Target: an effective electron mass of 1.00 mₑ (tolerance 0.01 mₑ) for Ca2TiSiO6 (Fm-3m), to be reached by adjusting the biaxial strain in the (001) plane. Method PBEsol, code unnamed. Calculations are limited to 0, +1.5, +3 and +4.5 %.

Run 1, at 0 %: 0.97 mₑ.

Because the first run sat at the edge of the range and its value was too low, the search can only move in one direction. +3 % is next and yields 1.04 mₑ.

The last two results, joined by a straight line, reach the target at about +1.3 %. At +1.5 %, the nearest available setting, the result is 1.00 mₑ.

This is within the tolerance, and the search ends after three runs.